We seek the biaxial strain in the (11-20) plane that brings the mean nearest-neighbour distance of ZrRuSi (P-62m) to 2.5978 Å. The tolerance is 0.0009 Å. Calculations use r2SCAN in VASP. Calculations are available only at 0, +1, +2 and +3 %.

We start at 0 %. This gives 2.5787 Å. The current result is too low. It is known that stretching a crystal usually moves its atoms apart. The search therefore moves to +2 %, which gives 2.5917 Å.

The last two runs suggest, by a straight line, about +2.9 %. The closest setting we can use is +3 %. It yields 2.5975 Å. The tolerance is met, and the search ends here.

The table below lists all runs in the order in which they were made.

```
strain (%)  mean nearest-neighbour distance (Å)
0                                        2.5787
2                                        2.5917
3                                        2.5975
```